Which of these 11 crystals of space group R3 that contain selenium has a maximum zone-centre phonon frequency without LO shift of 282.05 cm⁻¹, to within 9.00 cm⁻¹? To find out, we calculate the maximum zone-centre phonon frequency without LO shift for one candidate at a time, using rVV10 in the unnamed code.

Before we begin, it helps to look at the mean nearest-neighbour distance of each candidate. The values come from earlier calculations and are shown below.

```json
[
  {"candidate": "Sn3TeSe5", "mean nearest-neighbour distance (Å)": 2.8064},
  {"candidate": "GaAsP2Se6", "mean nearest-neighbour distance (Å)": 2.3886},
  {"candidate": "Sn3Te5Se", "mean nearest-neighbour distance (Å)": 3.0002},
  {"candidate": "Zr3Te5Se", "mean nearest-neighbour distance (Å)": 2.8380},
  {"candidate": "Ti3SeS5", "mean nearest-neighbour distance (Å)": 2.4529},
  {"candidate": "Mo3Te5Se", "mean nearest-neighbour distance (Å)": 2.6254},
  {"candidate": "Zn2SiGeSe6", "mean nearest-neighbour distance (Å)": 2.4521},
  {"candidate": "Hf3SeS5", "mean nearest-neighbour distance (Å)": 2.5823},
  {"candidate": "Zr3SeS5", "mean nearest-neighbour distance (Å)": 2.6018},
  {"candidate": "Sn3SeS5", "mean nearest-neighbour distance (Å)": 2.6367},
  {"candidate": "Cr2SiGeSe6", "mean nearest-neighbour distance (Å)": 2.4118}
]
```

Earlier results for crystals of space group R3 that contain selenium show that those with a larger mean nearest-neighbour distance mostly have a lower maximum zone-centre phonon frequency without LO shift. We can use this to guide our choice among the candidates.

We start with GaAsP2Se6, whose maximum zone-centre phonon frequency without LO shift comes out as 423.84 cm⁻¹.

To bring the value down, a crystal with a larger mean nearest-neighbour distance is needed. Mo3Te5Se, with a mean nearest-neighbour distance of 2.6254 Å, gives 284.38 cm⁻¹.

This falls within the tolerance, so the search is complete after two runs, and this crystal is our answer.